Crystals of the Cu3Au type: selection by density

Using PBE in GPAW, the density is calculated for candidates from a set of 12 crystals of the Cu3Au type, one after another, until one reaches 7.81 g/cm³ within 0.40 g/cm³. Each candidate's mean atomic mass is known beforehand and appears in the following table.

```
candidate  mean atomic mass (u)
Mn3Ge                     59.36
LiAu3                    149.46
CaPb3                    165.42
GaNi3                     61.45
CrIr3                    157.16
MnPd3                     93.55
ZrRu3                     98.61
MnZn3                     62.77
GaPt3                    163.74
Fe3Si                     48.91
GaPd3                     97.25
AlCo3                     50.95
```

Among crystals of the Cu3Au type, a higher mean atomic mass has mostly gone with a higher density in earlier results, and the search makes use of this.

For the first candidate, CrIr3, the calculated density is 18.79 g/cm³.

Since the result is above the target, a crystal with a lower mean atomic mass is chosen next. This is Fe3Si, whose mean atomic mass is 48.91 u, and its result is 7.06 g/cm³.

The last two results, joined by a straight line, indicate a mean atomic mass of about 55.83 u. The next candidate is therefore Mn3Ge, whose mean atomic mass of 59.36 u is closest, and the calculation gives 8.09 g/cm³.

That result is within the tolerance, so this is the crystal that was sought.